Which share of Al replaced by Ga gives Al4SbAs3 (P-43m) a transverse speed of sound of 2.85 km/s, within 0.02 km/s? We answer this with PET-OMat-S calculations in UPET 0.3.1. Here the calculation accepts only a few settings, namely 0, 25, 50, 75 and 100 %.

We start with 25 % and obtain 2.97 km/s.

The value lies above the target. A single run gives no direction, so we add a second run at 50 %, which gives 2.86 km/s. This is within the tolerance, so the search stops here.